I searched for the biaxial strain in the (001) plane at which the calculated band gap of Zn2SnO4 (Pbam) equals 1.04 eV within 0.01 eV. All runs used PBE in VASP 6.6.1. Only a fixed set of settings could be run, namely -0.5, 0, +0.5 and +1 %.

My first calculation was made at 0 % and gave 1.11 eV. Too high a value and no indication of direction led to a second run, at -0.5 %, which yielded 1.14 eV. The last two runs, joined by a straight line, point to about +1.17 %. I therefore calculated at +1 % and obtained 1.04 eV. The result meets the target of 1.04 eV within the tolerance, which ended the search after three runs.